# Searching crystals of four elements for a wanted formation energy

We search 13 crystals of four elements for a formation energy of -0.93 eV/atom, within 0.10 eV/atom. Each candidate needs its own calculation. These use MACE-MPA-0 in MACE.

For each candidate, the mean nearest-neighbour distance is already known from previous calculations. The table collects them.

\begin{tabular}{lr}
\hline
candidate & mean nearest-neighbour distance (Å) \\
\hline
NbCo3Ir3Mo (Pm) & 2.60 \\
ZrHf3PC3 (Pmmm) & 2.34 \\
ZrAl2PbO6 (Imm2) & 1.99 \\
Y4BiAsO4 (C2/m) & 2.46 \\
Na2LaNdO4 (I-4m2) & 2.42 \\
Ti3Pd2PtGe3 (Amm2) & 2.57 \\
Fe2Co3Ni6Ru (Cm) & 2.50 \\
GaIn2BiSb2 (Imm2) & 2.80 \\
Al4Cd2S7O (R3m) & 2.32 \\
ScTaCO (P-6m2) & 2.23 \\
NbPb2BiO6 (Amm2) & 2.09 \\
Ba2ZrTiO6 (Pmm2) & 2.16 \\
Ba2YTaO6 (P4/mmm) & 2.24 \\
\hline
\end{tabular}

Among crystals of four elements, a larger mean nearest-neighbour distance mostly goes with a higher formation energy. This is known from earlier results. It guides the choice of candidates.

1. The first candidate is Fe2Co3Ni6Ru. Its formation energy comes out as 0.05 eV/atom.
2. This is too high. So we pick a crystal with a smaller mean nearest-neighbour distance: Al4Cd2S7O, with 2.32 Å. It gives -1.07 eV/atom.
3. A linear estimate from the last two results points to a mean nearest-neighbour distance near 2.34 Å. The closest remaining candidate is ZrHf3PC3 (2.34 Å). The result is -0.94 eV/atom.

The value agrees with -0.93 eV/atom within the tolerance. So this crystal is the one we wanted.